Screening of crystals that contain sodium for a given electronic permittivity

This search aims to identify, among 8 crystals that contain sodium, one whose electronic permittivity equals 2.36 within 0.06. The electronic permittivity of each candidate is computed individually with PBEsol in Quantum ESPRESSO.

The table below lists the band gap of each candidate, as obtained in earlier calculations.

| candidate | band gap (eV) |
|---|---|
| Cs2NaYCl6 (Fm-3m) | 5.04 |
| NaN3 (R-3m) | 4.00 |
| NaHO (P2_1/m) | 2.97 |
| Na3BS3 (C2/c) | 2.47 |
| NaH (rock salt) | 3.60 |
| Cs3NaCl4 (Pm-3m) | 4.07 |
| NaLi3Te2 (Pn-3m) | 2.50 |
| Cs3NaF4 (Pm-3m) | 4.43 |

Among crystals that contain sodium, earlier results indicate that a larger band gap mostly goes with a lower electronic permittivity. The search uses this as a guide.

For NaHO, the first candidate, the result is 2.44. As the value is too high, a candidate with a larger band gap is selected, namely NaN3, with 4.00 eV. Its result is 2.35. The crystal thus meets the target of 2.36, and the search concludes.